Finding the biaxial strain in the (111) plane at which La2O3 (Ia-3) reaches a chosen density

Calculations with r2SCAN+D3(BJ) in the unnamed plane-wave code are used to find out which biaxial strain in the (111) plane brings the density of La2O3 (Ia-3) to 5.78 g/cm³, to within 0.01 g/cm³. Only a fixed set of settings is available for the runs, namely 0, +0.8, +1.6 and +2.4 %.

The first run, at 0 %, gives 5.92 g/cm³. At this stage the value is too high. Since stretching a crystal usually lowers its density, the search moved to +1.6 %, and the calculation there gave 5.83 g/cm³. Following a straight line through the last two points, the target should be reached at about +2.49 %. At +2.4 %, the closest setting available, the result is 5.78 g/cm³. This result is close enough to the target of 5.78 g/cm³, and the search stops after three runs.

All of these runs are collected in the following table, in the order they were carried out.

| strain (%) | density (g/cm³) |
|---|---|
| 0 | 5.92 |
| 1.6 | 5.83 |
| 2.4 | 5.78 |